Crystals with the rock-salt structure: picking a crystal with the desired minimum direct gap

Among 10 crystals with the rock-salt structure, I looked for one with a minimum direct gap of 3.76 eV to within 0.10 eV, running r2SCAN in VASP 6.6.1 on one candidate after the other. All geometries come from an earlier relaxation with PBEsol.

The following list gives the mean atomic mass of each candidate, known in advance.

| candidate | mean atomic mass (u) |
|---|---|
| CaSe | 59.5 |
| CaTe | 83.8 |
| MgS | 28.2 |
| InN | 64.4 |
| ScN | 29.5 |
| BaTe | 132.5 |
| KF | 29.0 |
| SrS | 59.8 |
| AgCl | 71.7 |
| SrO | 51.8 |

In earlier results for crystals with the rock-salt structure, the mean atomic mass and the minimum direct gap mostly move in opposite directions. A higher mean atomic mass therefore points to a smaller minimum direct gap, and that guides the choice. I started with KF and got a minimum direct gap of 6.96 eV. To bring the value down, the next candidate has a higher mean atomic mass: CaTe (83.8 u). The result is 3.00 eV. From the last two results, the linear estimate is a mean atomic mass of about 73.3 u. Among those left, AgCl is nearest with 71.7 u. It gives 3.74 eV. The value is acceptably close to 3.76 eV, which makes this crystal the answer.